The task was to determine the pressure that brings the volume per atom of Ba2ZrTiO6 (Pmm2) to 14.19 Å³ within 0.05 Å³. I used MACE-MPA-0 in MACE for this. Only the settings 0, 3, 6, 9 and 12 GPa can be run, and no values in between.

The first run, at 6 GPa, gave 13.92 Å³. With the result too low, I relied on the fact that pressure lowers the volume per atom. That points towards 3 GPa, which gave 14.19 Å³. As this is within the tolerance, no further runs were needed. The search took two runs in total.